### Determination of the biaxial strain in the (010) plane at which Cd2Ag3BiO6 (C2/m) attains a specified volume per atom

Calculations with HSE06, carried out in the unnamed code, were used to determine the biaxial strain in the (010) plane at which the volume per atom of Cd2Ag3BiO6 (C2/m) equals 15.61 Å³ within 0.02 Å³. Calculations are available only at the following settings: -3, -2, -1 and 0 %.

Starting at 0 %, the value obtained is 15.78 Å³. As stretching a crystal usually gives it more volume, and the value obtained so far was too high, the search continued with -2 %. The result was 15.46 Å³. A linear estimate from the last two results places the target near -1.1 %. The closest setting, -1 %, gives 15.62 Å³. The search therefore ends, having required three runs in total.